### On the strain along [001] under uniaxial stress required for a chosen volume per atom in GeSn3Pb4 (P2)

The aim is to find the strain along [001] under uniaxial stress that brings the volume per atom of GeSn3Pb4 (P2) to 38.371 Å³ with a tolerance of 0.020 Å³. Calculations are carried out at the PET-OMat-S level in UPET 0.3.1. The search is restricted to the discrete settings -2, -1, 0, +1 and +2 %.

Starting at −2 %, we obtain 38.120 Å³. The present value is too low. Because stretching a crystal usually gives it more volume, the appropriate next setting is 0 %, and this yields 38.283 Å³. A linear estimate from the two latest runs gives approximately +1.1 %. Running at the nearest available setting, +1 %, yields 38.364 Å³. As this matches 38.371 Å³ within the tolerance, the procedure is complete after three runs.